Which of 11 crystals that contain phosphorus has a minimum direct gap of 1.948 eV, within 0.100 eV? The minimum direct gap is calculated with PBE0 in PySCF 2.15.1, one candidate at a time. Before these calculations, all structures had been relaxed with r2SCAN. For each candidate, the mean atomic mass is known in advance:

\begin{tabular}{lrr}
\hline
candidate & structure & mean atomic mass (u) \\
\hline
BP & wurtzite & 20.89 \\
Al2GaInSbAsP2 & Cm & 62.14 \\
VFeP & half-Heusler & 45.92 \\
Al2GaP2N & P3m1 & 33.27 \\
YPtP & half-Heusler & 104.99 \\
Al3As2P & I-4m2 & 43.63 \\
BaP & P-6m2 & 84.15 \\
Ga4PN3 & P-43m & 43.99 \\
InP & zinc blende & 72.90 \\
Ga4SbAsP2 & P-42m & 67.19 \\
BP & zinc blende & 20.89 \\
\hline
\end{tabular}

Among crystals that contain phosphorus, a higher mean atomic mass has mostly gone with a smaller minimum direct gap in earlier results. The search uses this to pick the next candidate.

For YPtP, the first candidate, the minimum direct gap comes out as 0.858 eV. Since the value is below the target, InP is chosen for its lower mean atomic mass of 72.90 u. Its result is 1.905 eV. This is the crystal sought. The search took two runs.